**The thickness of a film with (010) faces at which Na2Bi2TeS3 (Cm) reaches a chosen mean nearest-neighbour distance**

The question is which thickness of a film with (010) faces gives Na2Bi2TeS3 (Cm) a mean nearest-neighbour distance of 2.62 Å, to within 0.01 Å, and it is answered by PET-MAD-S 1.6 calculations in UPET 0.3.1. Calculations are available only at 4.2, 6.3, 8.3 and 10.4 Å, so the answer has to be chosen from among these settings.

At 8.3 Å, the first run gives a value of 2.66 Å. Since the result is too high and a single point gives no direction, a second run at 4.2 Å is needed. It yields 2.62 Å. This is within the tolerance, so the search ends here after two runs.